Exercise: at which biaxial strain in the (001) plane does the band gap of Ta3VO10 (Pm) reach 1.439 eV, within 0.002 eV? We answer this with calculations using PBEsol in Quantum ESPRESSO. Calculations are available only at -3, -1.5, 0, +1.5 and +3 %.

The first setting is -1.5 %. The value there is 1.546 eV. We are too high, but one run cannot show the way. The next run is at -3 %. It gives 1.638 eV. A straight line through the last two runs reaches the target at about +0.2 %. The nearest setting available is 0 %. It gives 1.452 eV. We moved in the right direction but fell short. We go on to +1.5 %. The result is 1.444 eV. The last two runs define a straight line. On it, the target lies at roughly +2.4 %. The closest setting we can use is +3 %, which gives 1.432 eV. The search ends without a match. The results for +1.5 % and +3 % lie on either side of 1.439 eV. Both miss the tolerance. We report +1.5 %, which comes closest with 1.444 eV. Drawing a straight line between the two results gives about +2.1 % for the target.